Which biaxial strain in the (001) plane gives AlGa2InO6 (Cm) a minimum direct gap of 2.994 eV, within 0.020 eV? Runs with r2SCAN in VASP settle this. The geometries used here come from relaxations with PBEsol. Calculations can only be run at the following settings: -1.6, -0.8, 0, +0.8 and +1.6 %.

We start at 0 % and obtain 3.119 eV. Too high, but the direction cannot be judged from one point. A second run at +0.8 % gives 2.998 eV. This is within the tolerance of the target, so the search ends here.